**Finding the biaxial strain in its plane that gives VPtSn2S8 (single layer) the wanted film height**

I want to know at which biaxial strain in its plane the film height of VPtSn2S8 (single layer) comes to 2.92 Å, within 0.01 Å. To find out, I run PET-OMat-S calculations in UPET 0.3.1. For this question, I am limited to -1.6, -0.8, 0, +0.8 and +1.6 %.

My first run is at 0 %. The result is 2.90 Å.

Since the result lies below the target and one run says nothing about the direction, I add a run at +0.8 %, which gives 2.88 Å.

A linear estimate based on the last two runs gives about -0.80 %. Since -0.8 % is the nearest setting available, I run it and find 2.92 Å.

That is close enough to the target of 2.92 Å, and I stop after three runs.